We look for the biaxial strain in the (0001) plane that brings the Fermi velocity of FeNiPt (P3m1) to 3.62 ×10⁵ m/s. A deviation of 0.01 ×10⁵ m/s is allowed. The method is LDA, in FLEUR. The crystal structures were relaxed beforehand with a different method, PBEsol. The choice of setting is limited to -2, -1, 0, +1 and +2 %.

We begin at 0 % and get 3.83 ×10⁵ m/s. Too high, and one run gives no direction. A second run follows at +1 %. It gives 3.75 ×10⁵ m/s. A straight line through the last two runs reaches the target at about +2.6 %. The nearest available setting is +2 %. It gives 3.62 ×10⁵ m/s. This is within the tolerance of the target value. We stop here after three runs.